Search over biaxial strain in the (001) plane for a chosen volume per atom of Si2GeO6 (C2)

This search looks for the biaxial strain in the (001) plane at which the volume per atom of Si2GeO6 (C2) equals 13.487 Å³ within 0.050 Å³. Each run is a rigid-ion Morse calculation in LAMMPS 22 Jul 2025. In this workflow I am limited to the settings -2, -1, 0, +1 and +2 %.

Starting at 0 %, I get 13.736 Å³. So far the result has been too high. Stretching a crystal usually gives it more volume, which is why I chose −1 % for the next run. The result was 13.494 Å³. With that, the target is met and no further runs are needed.